The search looks among 10 films with (11-20) faces for one with a surface energy of 0.575 J/m², within 0.050 J/m². Each candidate is calculated in turn with PBEsol in GPAW. For each candidate, the mean nearest-neighbour distance was calculated earlier. These values appear below.

```
candidate,crystal structure,film,mean nearest-neighbour distance (Å)
LiInTe2(11-20),P3m1,4.5 Å,2.68
ZnCd2Te3(11-20),P3m1,9.0 Å,2.68
Cd2TeS(11-20),R3m,8.7 Å,2.55
Li2S(11-20),P6_3/mmc,9.7 Å,2.31
TaNbC2(11-20),P-6m2,9.1 Å,2.15
Zn2BeS3(11-20),P3m1,5.5 Å,2.16
Al2CS(11-20),R3m,5.2 Å,2.00
GaInSb2(11-20),P3m1,6.7 Å,2.68
LiSn2As2(11-20),R-3m,8.0 Å,2.66
HfSiC2(11-20),R3m,9.8 Å,1.93
```

The search was guided by earlier results for films with (11-20) faces. In these, the surface energy is mostly lower where the mean nearest-neighbour distance is larger.

The search starts with Cd2TeS(11-20). The result is 0.251 J/m². The result is too low. The next crystal, Li2S(11-20), has a smaller mean nearest-neighbour distance of 2.31 Å. It yields 0.508 J/m². By a linear estimate, the target lies at a mean nearest-neighbour distance of about 2.25 Å. The nearest candidate left is Zn2BeS3(11-20) (2.16 Å). It gives 0.566 J/m². This crystal is the one sought. The search needed three runs in total.